This section determines the biaxial strain in the (001) plane at which the volume per atom of HfTi2TaSi4 (Pmmm) reaches 15.929 Å³, within 0.020 Å³. The question is answered by calculations with PBE in CP2K. For this purpose, computations are limited to the values -1, 0, +1 and +2 %.

The starting point is 0 %, which gives 15.777 Å³.

The result so far is too low. The relation that stretching a crystal usually gives it more volume determines the side on which the search continues, and the calculation at +2 % yields 16.096 Å³.

Drawing a straight line through the two most recent runs gives an estimate of about +1.0 %. Of the available settings, +1 % lies nearest, and the run there gives 15.935 Å³.

This value lies within the tolerance, and the search concludes.